We want to find the biaxial strain in the (001) plane at which the volume per atom of La2ZnAu (P4/mmm) reaches 27.080 Å³, within 0.030 Å³. To answer this, we run calculations with PBE in Quantum ESPRESSO. Our runs are limited to the settings 0, +0.8, +1.6 and +2.4 %.

The first run, at 0 %, gives 26.878 Å³. So far the result is too low. We know that stretching a crystal usually gives it more volume. This points to +1.6 %, which yields 27.281 Å³.

We fit a straight line to the last two runs and find the target at roughly +0.80 %. Running at +0.8 %, the nearest available setting, gives 27.092 Å³. The search stops here, with three runs in total, because this value matches 27.080 Å³ closely enough.